Calculations with r2SCAN, performed in the unnamed plane-wave code, are used to locate the pressure at which Ag (P6_3/mmc) has a Drude plasma energy of 9.28 eV, within 0.01 eV. Within this study, a crystal can be computed at 0, 2.5, 5 and 7.5 GPa only.

A first calculation at 0 GPa yields 9.15 eV. The search began at the very edge of the available settings, and that first result fell short. The next step was therefore 5 GPa, and it produced 9.28 eV. That is close enough to the target of 9.28 eV, so the search stops after two runs.